Screening crystals of space group P3m1 that contain nitrogen by their density

Our question is which of 11 crystals of space group P3m1 that contain nitrogen has a density equal to 3.7 g/cm³, within a tolerance of 0.3 g/cm³. We answer it by calculating one candidate at a time, with PET-OMat-S in UPET.

For every candidate the mean atomic mass is already known, as listed in the following table.

```
candidate   mean atomic mass (u)
Zr2WMo3N6                  61.52
TiNbCN                     41.70
Ta3CrMo2N6                 72.57
AlIn5N6                    57.09
Al3GaB2N6                  21.36
Cr2Mo2CN3                  43.74
Hf2VCN2                    74.66
AlIn2N3                    49.77
HfNbAlN3                   56.73
Al6SbN5                    29.47
AlGa2AsN2                  44.89
```

Earlier results for crystals of space group P3m1 that contain nitrogen show that those with a higher mean atomic mass mostly have a higher density. We use this trend to guide our choice. A first calculation is made for AlGa2AsN2. The result is 5.0 g/cm³. The result lies above the target. We therefore turn to TiNbCN, which has a lower mean atomic mass of 41.70 u, and obtain 6.4 g/cm³. The value for TiNbCN lies further from the target than before, so the mean atomic mass cannot be the only consideration. We nevertheless continue with the search. We are above the target, so we look for a lower mean atomic mass. The choice falls on Al6SbN5, with 29.47 u, which gives 3.7 g/cm³. Since the value lies within the tolerance, this is the crystal we set out to find. In total the search required three runs.